Among 10 crystals of three elements, we look for a band gap of 2.722 eV within 0.100 eV, running PBE+D3(BJ) calculations in SIESTA 5.4.2 for one candidate at a time. Earlier calculations provide the volume per atom of each candidate, listed below.

| candidate | structure | volume per atom (Å³) |
|---|---|---|
| GaAlN2 | R3m | 11.051 |
| Ga5As4P | R3m | 22.734 |
| CaCd2As2 | P-3m1 | 23.658 |
| SnPbO2 | P4/nmm | 19.617 |
| Ga2TeSe | P-3m1 | 27.768 |
| GaInSb2 | P-4m2 | 32.393 |
| MgZn2O3 | I-4m2 | 12.054 |
| CaMg3H8 | Immm | 11.102 |
| In2AsN | Pmn2_1 | 21.671 |
| MgZnS10 | C2/m | 22.003 |

Among crystals of three elements, a larger volume per atom mostly goes with a smaller band gap, according to earlier results. The search uses this to pick candidates.

1. Our first calculation, for MgZn2O3, yields a band gap of 1.587 eV.
2. The last value lies below the target, so the next candidate needs a smaller volume per atom. We choose GaAlN2 (11.051 Å³), which gives 2.724 eV.

The result identifies this crystal as the one sought, which completes the search.